Here, 9 crystals that contain tungsten are candidates, and the task is to find one whose volume per atom is 10.46 Å³, within 0.20 Å³. Volume per atom is calculated for each in turn with PBE in CP2K 2026.2. Below, the known mean atomic mass is given for each candidate.

| candidate | structure | mean atomic mass (u) |
|---|---|---|
| TaW2Mo | P4mm | 161 |
| NbWMoSi6 | Imm2 | 60 |
| TaWMoN3 | R3 | 84 |
| ZrTi2WN4 | P-3m1 | 53 |
| WGeO5 | Pmma | 48 |
| NbW3Si8 | C2/m | 72 |
| NbAlWC | P-6m2 | 79 |
| WAs2 | C2/m | 111 |
| WSnO5 | Pm | 55 |

For crystals that contain tungsten, earlier results indicate that the volume per atom is mostly larger where the mean atomic mass is higher, which informs the choice of candidate.

Starting with NbAlWC, the volume per atom comes out as 13.94 Å³.

Too high. Next comes ZrTi2WN4, whose mean atomic mass is lower at 53 u, and it gives 10.61 Å³.

This is within the tolerance of the target, so this crystal is the one sought.